Let me now determine at which pressure the Debye temperature of CdS (zinc blende) equals 208.9 K to within 2.0 K. I calculate it with PBEsol, running Quantum ESPRESSO. For this question I work with the settings 0, 2, 4 and 8 GPa only, because those are the ones at which a run can be done.

My first calculation is at 0 GPa. It gives 219.7 K. My first run used a setting at one end of the range, and the value came out too high. That leaves settings on one side only, so I try 2 GPa next, which gives 209.8 K. That meets the target 208.9 K within the tolerance, and I stop.